# Matching a wanted formation energy within crystals that contain zinc

Which of 13 crystals that contain zinc has a formation energy of -1.21 eV/atom, within 0.07 eV/atom? The formation energy is calculated with PBEsol in GPAW 26.7.0, one candidate at a time.

Earlier calculations provide the mean nearest-neighbour distance of every candidate, listed below.

| candidate | mean nearest-neighbour distance (Å) |
|---|---|
| Zn2SiO4 (I-42d) | 1.74 |
| ZnSiBi2 (P4/mmm) | 3.10 |
| Zn2CdHgTe4 (P3m1) | 2.69 |
| ZnInAs (half-Heusler) | 2.82 |
| Zn3AsP (Cmme) | 2.45 |
| Ca2ZnN2 (I4/mmm) | 2.04 |
| ZnCd4Se5 (Cm) | 2.55 |
| ZnGeO2 (Pm) | 1.91 |
| ZnRe2 (I4/mmm) | 2.61 |
| ZnAl2Ga2Pt (R3m) | 2.54 |
| ZnWPb2O6 (Fm-3m) | 2.11 |
| ZnAl2 (Immm) | 2.78 |
| Zn3Cd3SeS5 (Cm) | 2.38 |

The choice is guided by earlier results for crystals that contain zinc: where the mean nearest-neighbour distance is larger, the formation energy is mostly higher as well.

1. First candidate: Ca2ZnN2, giving -0.77 eV/atom.
2. The result is too high, so Zn2SiO4 follows, with a smaller mean nearest-neighbour distance of 1.74 Å. It yields -2.04 eV/atom.
3. A linear estimate from the last two results places the target near a mean nearest-neighbour distance of 1.94 Å. The closest remaining candidate is ZnGeO2, at 1.91 Å, giving -1.20 eV/atom.

This crystal meets the target -1.21 eV/atom within the tolerance and ends the search after three runs.